## Picking a crystal by its Sommerfeld coefficient from crystals of space group Pm-3n

Our task is to find, among 13 crystals of space group Pm-3n, a crystal whose Sommerfeld coefficient is 1.73 mJ/(K²·mol of atoms), within 0.40 mJ/(K²·mol of atoms). We use PBEsol+DMFT in w2dynamics and calculate one candidate after another. Before these calculations, the crystal structures had been relaxed with a different method, r2SCAN. The calculations assume a paramagnet at 600 K.

Here is the quasiparticle mass enhancement for each candidate, as found in earlier calculations:

\begin{tabular}{lr}
\hline
candidate & mass enhancement \\
\hline
V3Ni & 1.377 \\
Nb3Al & 1.140 \\
Cr3Si & 1.243 \\
AlMo3 & 1.103 \\
Nb3Ni & 1.206 \\
V3Sn & 1.429 \\
Mo3Si & 1.093 \\
RhMo3 & 1.171 \\
Fe3As & 4.414 \\
Ta3Pd & 1.007 \\
Mn3Si & 2.347 \\
Nb3Si & 1.113 \\
PtMo3 & 1.125 \\
\hline
\end{tabular}

Earlier results for crystals of space group Pm-3n show that those with a larger quasiparticle mass enhancement mostly have a larger Sommerfeld coefficient. We use this to guide our choice.

The first candidate is V3Ni, which gives 4.59 mJ/(K²·mol of atoms).

The value is above the target. We move to a smaller quasiparticle mass enhancement and pick Ta3Pd, with 1.007, which gives 1.96 mJ/(K²·mol of atoms).

This is the one we were after, with the target of 1.73 mJ/(K²·mol of atoms) met, and the search ends after two runs.